The task is to find, among 11 crystals of space group Imm2, one whose mean nearest-neighbour distance is 2.50 Å within 0.02 Å. The mean nearest-neighbour distance comes from PET-MAD-S 1.6 calculations in UPET, run for one candidate at a time.

The following list gives the mean atomic mass of each candidate, known in advance.

| candidate | mean atomic mass (u) |
|---|---|
| Al3Sb2N | 56.41 |
| ZnHg2S3 | 93.79 |
| RbLiGe2 | 59.42 |
| Nb2CN | 52.96 |
| Zr3HfNbC3N2 | 60.91 |
| Zn3Cd4Te7 | 109.93 |
| Zn2BeS3 | 39.33 |
| AlIn2N3 | 49.77 |
| AlGa2SbP2 | 58.36 |
| Al3AsP2 | 36.30 |
| Mg2ZnIn | 57.20 |

For crystals of space group Imm2, earlier results link a higher mean atomic mass to a larger mean nearest-neighbour distance in most cases. This is used to pick the next candidate.

For Zn2BeS3, the first candidate, the result is 2.19 Å. The last result lies below the target. Going to a higher mean atomic mass, the choice is Zr3HfNbC3N2 with 60.91 u, giving 2.27 Å. Too low. The next candidate is ZnHg2S3, whose mean atomic mass is higher at 93.79 u, and it gives 2.41 Å. Since the value falls short, a candidate with a higher mean atomic mass comes next. That is Zn3Cd4Te7 (109.93 u), which gives 2.72 Å. After four runs, the search ends without a match. Going by the results so far and the rule that guided the search, the crystal we want should have a mean atomic mass between 93.79 u and 109.93 u, but none of the untried candidates falls in that window. The closest result was that of ZnHg2S3, at 2.41 Å.